# Locating a chosen volume per atom among crystals that contain tantalum

Which of 16 crystals that contain tantalum reaches a volume per atom of 25.62 Å³, within 0.30 Å³? We answer by computing candidates in turn with PBE+D3(BJ) in the unnamed plane-wave code.

Each candidate is listed with its known mean atomic mass.

```
candidate     structure  mean atomic mass (u)
ZrTaTeS3           P3m1                 82.66
Ta2Mo2O11          R-3m                 48.65
Ta3NbSeS7          P3m1                 78.26
Hf2TaNbGe4         Pmmm                115.17
TaSbF8             P2/m                 45.47
ScTaBi2Cl2         P2/m                119.13
TaWSe2S2          P-6m2                 97.81
TaBiSe2O2          P3m1                 96.64
TaSnSe2S2            Pm                 86.95
TaWSe4            P-6m2                113.45
Ta2WMoO11           R3m                 54.51
TaMo2SnSe4S4       P3m1                 77.97
TaSeS            P2_1/m                 97.33
Ta2W3Se5S5           Cm                 97.91
TaTe2              Pnma                145.38
TaFeSe4              Cm                 92.11
```

Among crystals that contain tantalum, those with a higher mean atomic mass mostly have a larger volume per atom, according to earlier results. The search uses this trend.

The first candidate is TaSnSe2S2. Its volume per atom comes out as 22.96 Å³. The result is too low. We therefore pick a crystal with a higher mean atomic mass: TaWSe4, at 113.45 u. It gives 20.46 Å³. TaWSe4 does not follow the trend. Its result moves away from the target, so the mean atomic mass is not the sole guide. The search goes on. Since the value is below the target, we try TaTe2, with a higher mean atomic mass of 145.38 u. This gives 25.53 Å³. The search is complete after three runs, as this crystal meets the target within the tolerance.